Looking through point defects in crystals that contain silicon for the right maximum gap near the Fermi level

Which of these 12 point defects in crystals that contain silicon has a maximum gap near the Fermi level of 2.3 eV, within 0.1 eV? We calculate the maximum gap near the Fermi level one candidate at a time with r2SCAN in the unnamed plane-wave code.

For each candidate, the distance to the site's neighbours is known from calculations done before. The values are:

| candidate | crystal structure | defect | mean distance to neighbours (Å) |
|---|---|---|---|
| ZrSiO4 | I4_1/amd | Sb-doped, cell of 48 atoms | 2.243 |
| ZnSiN2 | R3m | C-doped, cell of 28 atoms | 1.904 |
| Si | Cmcm | Pb-doped, cell of 60 atoms | 2.580 |
| SiS2 | I-42d | Sb-doped, cell of 24 atoms | 2.501 |
| ZnAg2SiO4 | Pc | S-doped, cell of 32 atoms | 2.147 |
| Si3As4 | P31c | Ga-doped, cell of 28 atoms | 2.456 |
| Si7Ge | Pm | As-doped, cell of 32 atoms | 2.449 |
| Si2Ge3Sn | I-4m2 | P-doped, +1% biaxial strain in the (001) plane, cell of 30 atoms | 2.486 |
| Hf2SiSnO8 | I-4m2 | Sb-doped, cell of 48 atoms | 1.939 |
| CdAg2SiS4 | Pmn2_1 | Se-doped, cell of 32 atoms | 2.267 |
| SiGe2Sn3N8 | Pm | Sb-doped, cell of 42 atoms | 2.036 |
| Si5GeN8 | Pm | C-doped, cell of 28 atoms | 1.821 |

Earlier results for point defects in crystals that contain silicon show that those with a larger distance to the site's neighbours mostly have a smaller maximum gap near the Fermi level. We use this to guide the choice. The search opens with As-doped Si7Ge. Its maximum gap near the Fermi level is 0.4 eV. Too low. Going to a smaller distance to the site's neighbours, we tried Sb-doped Hf2SiSnO8 (1.939 Å) and got 2.9 eV. A linear estimate from the last two results points to a distance to the site's neighbours near 2.061 Å. The nearest remaining candidate is Sb-doped SiGe2Sn3N8 (2.036 Å), which gives 1.2 eV. The search ends here without a match. Going by the results so far and the rule that guided the search, the crystal we want should have a distance to the site's neighbours between 1.939 Å and 2.036 Å, but none of the untried candidates falls in that range. The closest result came from Sb-doped Hf2SiSnO8, at 2.9 eV.